### Locating the biaxial strain in the (001) plane that yields a desired c-axis Drude plasma energy for YSe (rock salt)

Using the unnamed code with r2SCAN, we search for the biaxial strain in the (001) plane that brings the c-axis Drude plasma energy of YSe (rock salt) to 6.466 eV within 0.010 eV. Only the settings -2, -1, +1 and +2 % are admissible for the calculations.

Starting from -1 %, the calculation gives 6.502 eV.

Too high, but a single point leaves the direction open, so a second run follows at +2 %. It yields 6.404 eV.

Linear estimation from the two latest runs gives about +0.1 %. The nearest available setting is +1 %, which returns 6.436 eV.

The target of 6.466 eV is bracketed by the neighbouring settings -1 % and +1 %, and no setting lies in between. Of the two, +1 % comes closer with 6.436 eV, still outside the tolerance. Linear interpolation suggests about +0.1 %.